Searching crystals that contain zinc for a wanted maximum zone-centre phonon frequency without LO shift

Which of these 15 crystals that contain zinc has a maximum zone-centre phonon frequency without LO shift of 3807.3 cm⁻¹, within 30.0 cm⁻¹? We calculate the maximum zone-centre phonon frequency without LO shift for one candidate at a time, using PBE+D3(BJ) in Quantum ESPRESSO.

The table below lists the volume per atom for each candidate, taken from earlier calculations.

| candidate | volume per atom (Å³) |
|---|---|
| ZnSe (zinc blende) | 22.6 |
| ZnCd2Cl6 (P-3m1) | 23.8 |
| Zn2PCl (P3m1) | 22.1 |
| ZnTe (wurtzite) | 28.2 |
| ZnCdCl4 (P2/m) | 23.3 |
| CaZnCl4 (P2/m) | 24.4 |
| ZnS (wurtzite) | 19.4 |
| ZnSnS2 (Cm) | 21.0 |
| ZnCl2 (R-3m) | 21.2 |
| ZnSiN2 (R3m) | 10.5 |
| ZnGeN2 (R3m) | 11.7 |
| ZnS (zinc blende) | 19.3 |
| Zn2NCl (P3m1) | 16.4 |
| Mg2ZnCl6 (C2/m) | 21.8 |
| MgZnH4O4 (C2/m) | 8.0 |

Earlier results for crystals that contain zinc show that those with a larger volume per atom mostly have a lower maximum zone-centre phonon frequency without LO shift. We use this to guide our choice.

We start with Zn2NCl. Its maximum zone-centre phonon frequency without LO shift comes out as 589.3 cm⁻¹. Too low. So we look for a smaller volume per atom and choose ZnSiN2, at 10.5 Å³. Its result is 1010.5 cm⁻¹. That is too low, so next we try a crystal with a smaller volume per atom: MgZnH4O4, whose volume per atom is 8.0 Å³. It gives 3806.8 cm⁻¹. So this is the crystal we were looking for, and the search stops here after three runs.